**A target volume per atom in crystals that contain cobalt**

Take 13 crystals that contain cobalt. We're looking for a volume per atom of 11.202 Å³, to within 0.100 Å³. We compute one candidate at a time, with EAM in LAMMPS.

What we know going in is the mean atomic mass of every candidate:

```
candidate     structure  mean atomic mass (u)
CoNi          CsCl type                    59
Ta2CoW          Heusler                   151
FeCoNi2PdPt3       Pmm2                   115
CoCu2          fluorite                    62
Co3Ni3Pt            R3m                    78
FeCo4Pt3         I4/mmm                   110
Co2Ni2Pd           R-3m                    68
Co3Cu            I4/mmm                    60
TaCo2Ag         Heusler                   102
FeCo2Ni          I4/mmm                    58
Co5NiPd              Cm                    66
CoPd3          P6_3/mmc                    95
FeCoAuPd           Pmmm                   105
```

In crystals that contain cobalt, earlier results link the two. A higher mean atomic mass mostly means a larger volume per atom. We let that steer the choice.

Start with CoCu2. It comes out at 14.207 Å³.

Above target. Next is CoNi, whose mean atomic mass is lower, at 59 u. We get 11.062 Å³.

The value is too low, so we move to a higher mean atomic mass. We take Co3Cu (60 u) and get 11.289 Å³.

11.289 Å³ for Co3Cu. That's close enough to 11.202 Å³, and we stop after three runs.